The aim is to find the strain along [11-20] under uniaxial stress at which the volume per atom of Si2GeSn (P3m1) reaches 24.22 Å³, within 0.02 Å³. This is determined by calculations with PBEsol in VASP 6.6.1. Calculations are available only at the following settings: -1.6, -0.8, 0, +0.8 and +1.6 %.

Run 1 is made at 0 % and gives 24.00 Å³. It is known that stretching a crystal usually gives it more volume. As the value was too low, the search moved to +0.8 %, and the result was 24.11 Å³.

A straight line through the last two runs reaches the target at about +1.60 %. The nearest available setting is +1.6 %, which gives 24.21 Å³. This is within the tolerance, and the search was stopped after three runs.

The following table summarizes every run described in the text, in the sequence in which it was performed.

| strain (%) | volume per atom (Å³) |
|---|---|
| 0 | 24.00 |
| 0.8 | 24.11 |
| 1.6 | 24.21 |